Picking out one of the crystals of space group P2/m that contain molybdenum by its mean nearest-neighbour distance

Here we search 11 crystals of space group P2/m that contain molybdenum for one whose mean nearest-neighbour distance comes to 2.736 Å within 0.020 Å. Calculations with r2SCAN in VASP are run for one candidate at a time.

Here are the candidates with their mean atomic mass, which is known in advance.

| candidate | mean atomic mass (u) |
|---|---|
| ZrWMo2N4 | 65.37 |
| Zr2TiMoN4 | 47.79 |
| TaW2Mo | 161.15 |
| WMo3 | 117.92 |
| NbMo | 94.43 |
| VW2MoSi8 | 61.60 |
| Nb2WMo | 116.40 |
| HfMo3N4 | 65.30 |
| HfTiMo2 | 104.56 |
| HfTi2MoC4 | 52.28 |
| IrRuMo2O8 | 51.10 |

A useful guide here comes from earlier results for crystals of space group P2/m that contain molybdenum. In these, a higher mean atomic mass is mostly found together with a larger mean nearest-neighbour distance, and we chose candidates accordingly.

Our first choice is HfTi2MoC4, with a calculated mean nearest-neighbour distance of 2.183 Å. That lies below the target, so we move to WMo3, which has a higher mean atomic mass of 117.92 u. The calculation gives 2.731 Å. That matches the target of 2.736 Å, and so this crystal is the one sought. The search took two runs in total.